**Matching a target density of states near the Fermi level among films with (010) faces that contain silicon**

Using PBEsol in VASP, we calculate the density of states near the Fermi level of 10 films with (010) faces that contain silicon one after another until one reaches 0.54 states/eV per atom within 0.01 states/eV per atom.

Earlier calculations report the mean nearest-neighbour distance of all candidates, and the table below summarises these values.

```json
[
  {"candidate": "ZrTiSi4(010)", "crystal structure": "Amm2", "film": "5.4 Å", "mean nearest-neighbour distance (Å)": 2.5085},
  {"candidate": "TiSi(010)", "crystal structure": "Cmmm", "film": "6.2 Å", "mean nearest-neighbour distance (Å)": 2.6171},
  {"candidate": "Ta2Si3Ge(010)", "crystal structure": "Amm2", "film": "4.6 Å", "mean nearest-neighbour distance (Å)": 2.5569},
  {"candidate": "CoNiSi2(010)", "crystal structure": "Pmc2_1", "film": "11.5 Å", "mean nearest-neighbour distance (Å)": 2.2350},
  {"candidate": "NiPdSi2(010)", "crystal structure": "P2_1/m", "film": "5.1 Å", "mean nearest-neighbour distance (Å)": 2.2682},
  {"candidate": "PtSi(010)", "crystal structure": "Pnma", "film": "3.6 Å", "mean nearest-neighbour distance (Å)": 2.4285},
  {"candidate": "Si4GeC(010)", "crystal structure": "Imm2", "film": "7.2 Å", "mean nearest-neighbour distance (Å)": 2.1193},
  {"candidate": "TiWSi4(010)", "crystal structure": "Amm2", "film": "5.0 Å", "mean nearest-neighbour distance (Å)": 2.5316},
  {"candidate": "PdPtSi(010)", "crystal structure": "C2/m", "film": "7.9 Å", "mean nearest-neighbour distance (Å)": 2.4179},
  {"candidate": "Ni2PdPtSi4(010)", "crystal structure": "–", "film": "12 Å, Pt at the surface", "mean nearest-neighbour distance (Å)": 2.3190}
]
```

For films with (010) faces that contain silicon, earlier results link a larger mean nearest-neighbour distance to a higher density of states near the Fermi level in most cases, which directs the search.

We start with PtSi(010), whose density of states near the Fermi level comes out at 0.62 states/eV per atom.

The value exceeds the target, and we choose Ni2PdPtSi4(010), whose mean nearest-neighbour distance is smaller at 2.3190 Å. It gives 0.48 states/eV per atom.

The straight line through the last two results meets the target at a mean nearest-neighbour distance of about 2.3659 Å, so PdPtSi(010), with 2.4179 Å, comes next. It gives 0.54 states/eV per atom.

This crystal therefore matches the target of 0.54 states/eV per atom, and the search stops after three runs.